# Reaching a wanted mean nearest-neighbour distance in ZrSi2O6 (C222): a scan of the biaxial strain in the (010) plane

At which biaxial strain in the (010) plane does the mean nearest-neighbour distance of ZrSi2O6 (C222) come to 1.6806 Å, within 0.0010 Å? This is answered with calculations using PBE in VASP. At settings other than 0, +1.5, +3 and +4.5 %, no runs could be done.

A first run at 0 % results in 1.6666 Å. Up to this point the value was too low. It is known that stretching a crystal usually moves its atoms apart, so the search moved to +3 % and obtained 1.6776 Å.

The last two runs give a linear estimate of about +3.8 %. The nearest setting to this is +4.5 %, where the result is 1.6834 Å. Both +3 % and +4.5 % miss the target of 1.6806 Å, one from above and one from below, and no setting lies between them. The closer one is +4.5 %, which gave 1.6834 Å. Drawing a straight line between the two results gives about +3.8 % for the target.